The surface energy of B3SbP2 (P3m1) depends on the thickness of a film with (11-20) faces. The setting at which it reaches 1.439 J/m², within 0.005 J/m², is located here by calculations with PET-OMAD-S in UPET. Only the settings 5.1, 6.8, 8.5 and 10.2 Å are accessible to calculation.

The initial run is made at 8.5 Å. It gives 1.388 J/m².

The result lies below the target. To establish which way to move, a second run is made at 5.1 Å, yielding 1.442 J/m². The deviation from the target is within the tolerance, and the search ends here.